Among 15 crystals that contain magnesium, one with a minimum direct gap of 1.95 eV ± 0.09 eV is to be found. PBE calculations in FLEUR are made for one candidate at a time. All structures had been relaxed beforehand, with r2SCAN.

The candidates are listed with their known mean atomic mass.

```
candidate        structure  mean atomic mass (u)
Mg6TeSeO12             R-3                  27.2
MgZn3Te4              Amm2                  91.4
Mg2Cd2Te2SeS          Pmm2                  80.0
Lu2MgO4             I4/mmm                  62.6
MgTe             NiAs type                  76.0
MgZn2O3             I4/mmm                  33.8
MgS            zinc blende                  28.2
MgZnO2                 R3m                  30.4
Mg2Si         antifluorite                  25.6
MgCdS2                R-3m                  50.2
Mg2ZnO3              P-3m1                  27.0
Mg5ZnO6              P-6m2                  23.6
LaLuMgO4              I4mm                  57.5
MgO              rock salt                  20.2
Mg2ZrHfO6            Fm-3m                  41.4
```

For crystals that contain magnesium, earlier results indicate that the minimum direct gap is mostly smaller when the mean atomic mass is higher. This trend was applied when selecting candidates.

MgS is calculated first, and its minimum direct gap comes out as 3.46 eV.

The result is above the target. LaLuMgO4, whose mean atomic mass is higher (57.5 u), is calculated next, and 3.02 eV is obtained.

With the result above the target, Mg2Cd2Te2SeS is calculated next, as its mean atomic mass of 80.0 u is higher. This yields 1.15 eV.

Fitting a straight line to the last two results gives a mean atomic mass of about 70.4 u. So MgTe is next, at 76.0 u. Its result is 1.89 eV.

The search is complete at this point. The crystal sought is this one, found after four runs.